### Searching among crystals of four elements for a particular elastic constant C44

My aim was a crystal with an elastic constant C44 of 15.3 GPa, within 2.0 GPa, chosen from 13 crystals of four elements. I calculated each candidate's elastic constant C44 in turn with PBE in the unnamed code. Earlier calculations already give the mean nearest-neighbour distance of each candidate, and I have collected them in the table below.

| candidate | mean nearest-neighbour distance (Å) |
|---|---|
| Cs2NaMoF6 (Fm-3m) | 2.337 |
| Ti3Ta3Cu2Ru4 (P-3m1) | 2.684 |
| KLaZr2O6 (P4/mmm) | 2.238 |
| K4ZnSbAs (R3m) | 3.025 |
| Y2ScAlN4 (P-42m) | 2.069 |
| LaTi2AgO6 (P4/mmm) | 2.102 |
| Sr2TiPbO6 (P4/mmm) | 2.162 |
| AlGaIn2Sb4 (P3m1) | 2.756 |
| Si2Ge2SnC (P3m1) | 2.296 |
| Hg2PbSe2S (P-3m1) | 2.893 |
| Ga2InAs2N (P3m1) | 2.287 |
| Sr3LiTaO6 (R-3c) | 2.167 |
| Al2GaInSb4 (P-4m2) | 2.721 |

To pick the next candidate, I leaned on a pattern seen in earlier results for crystals of four elements: where the mean nearest-neighbour distance is larger, the elastic constant C44 is mostly lower.

1. First up is Ga2InAs2N, with an elastic constant C44 of 29.2 GPa.
2. That is too high, so next comes a crystal with a larger mean nearest-neighbour distance: Ti3Ta3Cu2Ru4, with 2.684 Å. It gives 56.0 GPa.
3. The result for Ti3Ta3Cu2Ru4 moved away from the target, against the rule of thumb, so the mean nearest-neighbour distance is not all that counts. I carried on with the search. Since the value is too high, I chose K4ZnSbAs, with a mean nearest-neighbour distance of 3.025 Å, which is larger. The result is 3.2 GPa.
4. The linear estimate from the last two results is a mean nearest-neighbour distance of about 2.947 Å. Hg2PbSe2S, with 2.893 Å, is nearest among those left and gives 15.2 GPa.

That meets the target of 15.3 GPa, so this crystal is the one.